For Al3In3PN5 (P3m1), the biaxial strain in the (0001) plane is varied until the volume per atom comes within 0.020 Å³ of 14.289 Å³. All runs use r2SCAN in VASP 6.6.1. The choice of setting is limited to 0, +0.8, +1.6 and +2.4 %.

Starting at 0 % gives a value of 14.157 Å³. A value that is too low calls for a change of setting. It is known that stretching a crystal usually gives it more volume. This points to +0.8 %. With +0.8 %, the value is 14.299 Å³. The result meets the target within the tolerance. No further runs are needed. The setting for exactly 14.289 Å³ is about +0.744 %, by interpolation between runs.